Calculations with r2SCAN, run in VASP, were set up to find the share of Cd replaced by In at which the lattice parameter a of Cd4Se3S (Pm-3m) reached 5.637 Å, give or take 0.002 Å. Only a fixed set of settings was available for the simulations: 0, 6.25, 12.5 and 25 %.

The search began at 25 %, which gave 5.668 Å.
An extreme setting opened the search and produced a value above the target. The next step therefore went the only way left, to 12.5 %, where the result was 5.649 Å.
According to a linear estimate from the last two points, the target lay at about 4.6 %. The run at 6.25 %, the nearest setting, gave 5.642 Å.
A linear estimate from the last two runs put the target near 1.8 %, so the run was made at 0 %, the closest setting available. It gave 5.637 Å.
With that, the target of 5.637 Å was met, and the search stopped.

The following table gathers the runs described so far, from first to last.

| share replaced (%) | a (Å) |
|---|---|
| 25 | 5.668 |
| 12.5 | 5.649 |
| 6.25 | 5.642 |
| 0 | 5.637 |